At what strain along [010] under uniaxial stress does Bi2Sb2Te3S3 (Cm) attain a volume per atom of 29.672 Å³, to within 0.010 Å³? Calculations with PET-MAD-S 1.6+D3(BJ) in UPET 0.3.1 are used to answer this. Within this study, a crystal can be evaluated at -1.5, -0.75, 0, +0.75 and +1.5 % only.

The first run, at 0 %, gives 29.547 Å³.

So far the value is too low. It is known that stretching a crystal usually gives it more volume. The search therefore moves to +0.75 %, and the result is 29.609 Å³.

Drawing a straight line through the two most recent points, one expects the target at roughly +1.51 %. The run at +1.5 %, the nearest available setting, gives 29.673 Å³.

With this result inside the tolerance, the search is complete after three runs.

For reference, all runs discussed so far are collected below, in chronological order.

```
strain (%)  volume per atom (Å³)
0                         29.547
0.75                      29.609
1.5                       29.673
```